This section seeks the share of Ba replaced by Sr at which BaSi2 (P4_332) attains a mean nearest-neighbour distance of 2.685 Å, to within 0.004 Å, using r2SCAN+rVV10 as implemented in the unnamed code. Calculations are available only at 0, 25, 50, 75 and 100 %, so the answer can be given only in terms of these settings.

Starting at 0 %, the first run returns 2.756 Å. The opening run used a setting at the limit of the range, and its value turned out to be too high. This left only one side of the range open, so the search moved on to 50 %, where the value was 2.700 Å. The last two runs, joined by a straight line, suggest that the target lies at about 63 %. The next run therefore uses 75 %, the nearest setting available, and gives 2.683 Å. The result is thus within the tolerance, which concludes the search after three runs.